Which of the films that contain magnesium has the wanted band gap

Which of 9 films that contain magnesium has a band gap of 0.84 eV, within 0.10 eV? The band gap is calculated with PBEsol in VASP, one candidate at a time.

For the candidates, earlier calculations provide the mean nearest-neighbour distance listed here.

```
candidate        crystal structure                     film  mean nearest-neighbour distance (Å)
MgPdO2(10-10)                 R-3m                    5.3 Å                                1.947
MgAg2(001)                    Cmcm                    4.8 Å                                2.816
MgSnAs2(110)                 I-42d                    6.5 Å                                2.583
Mg3Zn2Cd(001)                    –  14 Å, Cd at the surface                                2.761
MgCdS2(11-20)                  R3m                    4.1 Å                                2.391
MgTe(10-10)               wurtzite                   15.8 Å                                2.751
CaMg2Bi2(11-20)              P-3m1                    7.1 Å                                2.945
MgGeO3(001)                   C2/c                   10.2 Å                                1.793
Lu2MgGa(110)               Heusler                   10.0 Å                                3.012
```

Among films that contain magnesium, a larger mean nearest-neighbour distance has mostly gone with a smaller band gap in earlier results. The search uses this as a guide.

1. MgAg2(001) is the first candidate. Its band gap is 0.00 eV.
2. Too low. Next comes MgSnAs2(110), whose mean nearest-neighbour distance is smaller at 2.583 Å, and it gives 0.43 eV.
3. A straight line through the last two results puts the target at a mean nearest-neighbour distance of about 2.361 Å. Of those left, MgCdS2(11-20) comes nearest (2.391 Å), and it gives 2.78 eV.

The search ends without a match. Based on the results so far and the rule guiding the search, the wanted crystal should have a mean nearest-neighbour distance between 2.391 Å and 2.583 Å, but none of the untried candidates falls in that range. The closest result was that of MgSnAs2(110), at 0.43 eV.